### Picking a crystal from crystals that contain cadmium by its minimum direct gap

Among 16 crystals that contain cadmium, I wanted one with a minimum direct gap of 3.2 eV, to within 0.1 eV. The minimum direct gap was calculated with PBE in SIESTA for one candidate at a time.

The candidates, with their known mean atomic mass:

| candidate | mean atomic mass (u) |
|---|---|
| Mg3Zn2CdSe6 (P3m1) | 65.8 |
| Cd2Sb2O7 (Fd-3m) | 52.8 |
| Mg2Cd2HgSe5 (P3m1) | 86.9 |
| Mg2Cd3O5 (R3m) | 46.6 |
| MgCdSeS (P3m1) | 61.9 |
| CdSO4 (Pmn2_1) | 34.7 |
| Cd2AgBiO4 (Pmc2_1) | 75.7 |
| Cd3Te2Se (P6_3mc) | 111.9 |
| Cd6TeSe2S3 (P31m) | 88.0 |
| MgCdF4 (Cmmm) | 35.5 |
| Nb2Cd2O7 (Fd-3m) | 47.5 |
| Ga2CdO4 (spinel) | 45.1 |
| ZnCd3Hg2Te6 (P3m1) | 130.8 |
| Cd4TeS3 (Amm2) | 84.2 |
| K2CdHgCl6 (P4/mmm) | 60.4 |
| CdHgW2O8 (P2) | 67.4 |

In earlier results for crystals that contain cadmium, the minimum direct gap is mostly smaller when the mean atomic mass is higher. This trend guides the choice. For Cd3Te2Se, the first one I calculated, the minimum direct gap is 0.4 eV. That is too low, so next is a crystal with a lower mean atomic mass: Nb2Cd2O7, with 47.5 u. It gives 2.3 eV. Below the target, so I went to a lower mean atomic mass. CdSO4 (34.7 u) gives 3.2 eV. This crystal fits the target within the tolerance, and I stopped the search after three runs.